Goal: a lattice parameter a of 4.167 Å ± 0.040 Å among 11 crystals of space group P3m1. Candidates are calculated one by one (revPBE+D3(BJ), CP2K).

The mean atomic mass, already known, is listed for each candidate:

\begin{tabular}{lr}
\hline
candidate & mean atomic mass (u) \\
\hline
ZnSiN2 & 30 \\
Al3Sb3As4N2 & 64 \\
InB2AsP2 & 46 \\
ZnGeN2 & 42 \\
Hg2GeSnO5 & 75 \\
ZnSnN2 & 53 \\
AuBiSe2 & 141 \\
AuBiS2 & 118 \\
GeSn3C2 & 75 \\
Al3AsP2 & 36 \\
CdHgTeSe & 130 \\
\hline
\end{tabular}

In earlier results for crystals of space group P3m1, mean atomic masses and lattice parameters a mostly rise together, a higher mean atomic mass going with a larger lattice parameter a. This guides the choice. Al3AsP2 comes first and yields 3.871 Å. Below the target, so a higher mean atomic mass is needed: Al3Sb3As4N2, at 64 u, gives 3.548 Å. The result for Al3Sb3As4N2 moved away from the target, against the rule of thumb, so mean atomic mass is not all that counts. The search continues. To bring the value up, I picked AuBiS2, with a higher mean atomic mass (118 u), and got 4.145 Å. So this crystal is the one sought.